For Mg3H4Se5 (P-3m1), I look for the pressure that brings the density to 4.147 g/cm³, with a tolerance of 0.030 g/cm³. Each run is an LDA calculation in CP2K. I can only run the calculation at the following settings: 0, 2, 4 and 6 GPa.

At 6 GPa the calculation gives 4.200 g/cm³. My result is too high at this point. Since pressure raises the density, the next setting should be 2 GPa. It gives 3.885 g/cm³. With the target caught between 2 GPa and 6 GPa, the next run is at 4 GPa, which gives 4.053 g/cm³. I have to stop here without a setting that works. The target, 4.147 g/cm³, falls between the results for 4 GPa and 6 GPa, and these are adjacent settings. The nearer result belongs to 6 GPa (4.200 g/cm³). Linear interpolation gives about 5.3 GPa for the target.